I search for the strain along [1-100] under uniaxial stress that brings the transverse strain of WMo3 (R-3m) to 0.324 % ± 0.070 %, calculating with EAM in LAMMPS 22 Jul 2025. The settings I can compute are limited to -2.4, -1.2, +1.2 and +2.4 %.

My first run is at +1.2 %. It gives -0.363 %.
So far the result is too low. Because a crystal that is stretched in one direction usually shrinks across it, the next run used -1.2 %. It gives 0.371 %.
This meets the target within the tolerance, which ends the search after two runs.
Exactly 0.324 % would lie at roughly -1.05 %, interpolating between runs.